This section records a search among 9 crystals that contain indium for one with a formation energy of -0.21 eV/atom, with a tolerance of 0.04 eV/atom. Candidates are calculated one after another with LDA using VASP. The table below gives the volume per atom of each candidate, taken from earlier calculations.

```
candidate,structure,volume per atom (Å³)
GaIn6Sb7,R3,32.786
YScInN3,P3m1,12.374
InSb,zinc blende,33.723
Al2InN3,P-3m1,9.502
Y3AlGaIn3N8,Cm,12.056
In2Ag2Se3S,C2,25.542
GaInB2Sb2P2,P3m1,19.790
In4AsP3,Pmm2,25.448
In6As5P,P3m1,27.053
```

For crystals that contain indium, previous results indicate that the volume per atom and the formation energy tend to rise together, a larger volume per atom mostly accompanying a higher formation energy. The next candidate is chosen with this in mind. Beginning with Y3AlGaIn3N8, the result is -0.95 eV/atom. This is too low, so the next candidate has a larger volume per atom: In4AsP3, with 25.448 Å³. It gives -0.21 eV/atom. In4AsP3 meets the target with -0.21 eV/atom.